Finding the strain along [110] under uniaxial stress that gives a target band gap for SiO2 (rutile)

For SiO2 (rutile), I searched for the strain along [110] under uniaxial stress that gives a band gap of 5.09 eV within 0.01 eV, using PBEsol in FLEUR MaX-R8.1. Geometries come from an earlier relaxation with PBE. Only -1.2, 0, +1.2 and +2.4 % can be run, and nothing in between.

The initial calculation at 0 % gives 4.99 eV. The value is below target. To find the direction, a second run at +2.4 % gives 4.79 eV. A straight-line estimate through the last two runs gives about -1.2 %. Running the nearest setting, -1.2 %, yields 5.09 eV. This meets the target within the tolerance. Total: three runs.